**Finding the biaxial strain in the (001) plane that gives Hf2TiN3 (Immm) a chosen mean nearest-neighbour distance**

The aim is a mean nearest-neighbour distance of 2.2071 Å for Hf2TiN3 (Immm), within 0.0020 Å, and the setting to vary is the biaxial strain in the (001) plane. Each run is a PBE calculation in VASP. Keep in mind that the only settings I am able to compute are -1.6, -0.8, 0, +0.8 and +1.6 %.

The first run, at 0 %, gives 2.2185 Å. I have a value that is too high. Because stretching a crystal usually moves its atoms apart, the next setting to try is -0.8 %, and it yields 2.2084 Å. This is near enough to 2.2071 Å, and the search is finished.